Using AM05 in VASP 6.6.1, we will calculate the density of 13 crystals that contain carbon one by one until we find one at 13.88 g/cm³, allowing a deviation of 0.30 g/cm³.

The following table shows the mean atomic mass of each candidate, known in advance.

| candidate | structure | mean atomic mass (u) |
|---|---|---|
| Nb2SnC | P6_3/mmc | 79.13 |
| AlFe3C | Pm-3m | 41.31 |
| TaVSiC | R3m | 68.00 |
| HfTiCN | P4/mmm | 63.09 |
| HfC | rock salt | 95.25 |
| TaSiC2 | R3m | 58.26 |
| GeC | P3m1 | 42.32 |
| Ta3CrC2 | P6_3/mmc | 103.14 |
| CrInCN | P4/mmm | 48.21 |
| Ti4AlGeC2 | P-6m2 | 39.39 |
| MoC | zinc blende | 53.98 |
| Ta2NbCN2 | Pm | 82.47 |
| MgNi3C | Pm-3m | 42.48 |

Among crystals that contain carbon, those with a higher mean atomic mass have mostly shown a higher density in earlier results. That rule guides the choice here.

Starting with Ta2NbCN2, the calculation yields 11.89 g/cm³. This is too low, so a crystal with a higher mean atomic mass is taken next: HfC, with 95.25 u. It gives 13.01 g/cm³. That falls short, so the next candidate is Ta3CrC2, with a higher mean atomic mass of 103.14 u. Its result is 13.77 g/cm³. At 13.77 g/cm³, Ta3CrC2 meets the target, and the search is complete after three runs.